We want to know at what strain along [100] under uniaxial stress the uniaxial stress of CoNi2PtSi4 (Pm) comes to -1.78 GPa, give or take 0.30 GPa. To find out, we run PET-OMat-S in UPET. Runs can only be done at the following settings: -2, -1, +1 and +2 %.

We start at -2 % and get -3.36 GPa.

We know that more stretching needs more tensile stress. With the current value too low, that points towards +1 %, and the run there gives 1.66 GPa.

Drawing a straight line through the last two results, the target lies near -1.1 %. The nearest available setting, -1 %, gives -1.60 GPa.

This is within the tolerance of the target, so the search stops here.